Finding the strain along [001] under uniaxial stress that gives NaBF4 (Cmcm) a chosen volume per atom

For NaBF4 (Cmcm), we look for the strain along [001] under uniaxial stress at which the volume per atom equals 12.111 Å³ within 0.020 Å³. Each run uses PBEsol in VASP. Our calculations admit no settings other than -1.2, 0, +1.2 and +2.4 %.

At 0 %, the starting point, the calculation yields 11.998 Å³. The value so far is too low. Since stretching a crystal usually gives it more volume, the next run moves to +2.4 %, which gives 12.202 Å³. A linear estimate from the last two runs places the target near +1.3 %. We run at +1.2 %, the closest available setting, and obtain 12.100 Å³. Here the result reaches the target of 12.111 Å³ within the tolerance, and the search ends.